A search among crystals of three elements for a given maximum zone-centre phonon frequency without LO shift

The question here is which of 15 crystals of three elements has a maximum zone-centre phonon frequency without LO shift of 546.6 cm⁻¹, within 20.0 cm⁻¹, where the maximum zone-centre phonon frequency without LO shift is calculated with MACE-MPA-0 in MACE one candidate at a time. The table below collects the volume per atom for every candidate, taken from earlier calculations.

```
candidate	structure	volume per atom (Å³)
TaSiAs	P4/nmm	16.20
TaCrO4	Cmmm	11.27
BeSO4	F-43m	15.01
Ga5SbAs4	R3m	24.83
Al4CoIr	Cmmm	15.99
Hf2GeN4	P2_1/m	14.75
InCu4Ag	P-6m2	14.88
ZnSiSb2	R3m	28.70
SiGePb	P3m1	27.98
Au3SbO4	P-43n	16.00
Hf3WO8	C2/m	12.69
InTlP2	R3m	27.27
Sn3Pb4Te7	C2/m	34.29
LiCuSi2	Cmcm	15.68
Sc2CoPb	P4/mmm	19.78
```

To pick candidates, we rely on what earlier results for crystals of three elements show: those with a larger volume per atom mostly have a lower maximum zone-centre phonon frequency without LO shift.

A first calculation for BeSO4 gives a maximum zone-centre phonon frequency without LO shift of 1145.8 cm⁻¹. That is too high, so a crystal with a larger volume per atom is next: ZnSiSb2, whose volume per atom is 28.70 Å³. It gives 332.8 cm⁻¹. A linear estimate based on the last two results points to a volume per atom of about 25.10 Å³. Among the candidates still open, Ga5SbAs4 (24.83 Å³) is nearest, giving 244.6 cm⁻¹. The result for Ga5SbAs4 moved away from the target, against the rule of thumb, so the volume per atom is clearly not all that counts. The search continues. Because the result is too low, we choose Au3SbO4 next, whose volume per atom of 16.00 Å³ is smaller. Its value is 538.8 cm⁻¹. This crystal therefore fulfils the search, which ends after four runs.